Finding the pressure that gives WSnO5 (I4mm) a set mean nearest-neighbour distance

The aim is to find the pressure that gives WSnO5 (I4mm) a mean nearest-neighbour distance of 1.885 Å, to within 0.002 Å. We run calculations with BLYP in SIESTA to find it. Only the following settings are possible for the runs: 0, 3, 6 and 9 GPa.

At 0 GPa, the first run gives 1.889 Å. The result was too high, so the setting had to change. From physics, pressure usually brings the atoms closer together. This points to 6 GPa, which gave 1.867 Å. The results at 0 GPa and 6 GPa are on either side of the target. We try 3 GPa, which lies between them. This gives 1.877 Å. The settings 0 GPa and 3 GPa are neighbours. The target of 1.885 Å lies between their results. Neither result is within the tolerance. The closest one is 0 GPa, with 1.889 Å. A straight line between the two results reaches the target at about 1.0 GPa.